Using LDA in SIESTA, runs at several settings of biaxial strain in the (010) plane are made until the volume per atom of PtSnTe4 (P2/m) lies within 0.050 Å³ of 25.883 Å³. Results can be obtained for -3, -2, -1 and 0 %, and for no other settings.

The first run, at 0 %, gives 26.914 Å³. The value so far is too high. Since stretching a crystal usually gives it more volume, the next setting is −1 %, which gives 26.572 Å³.

The straight line through the last two points meets the target near −3.0 %. Next, then, is −3 %, with 25.884 Å³. The search therefore ends here, after three runs, with a result close enough to 25.883 Å³.

All runs described above are listed below in the order in which they were made.

\begin{tabular}{lr}
\hline
strain (\%) & volume per atom (Å³) \\
\hline
0 & 26.914 \\
-1 & 26.572 \\
-3 & 25.884 \\
\hline
\end{tabular}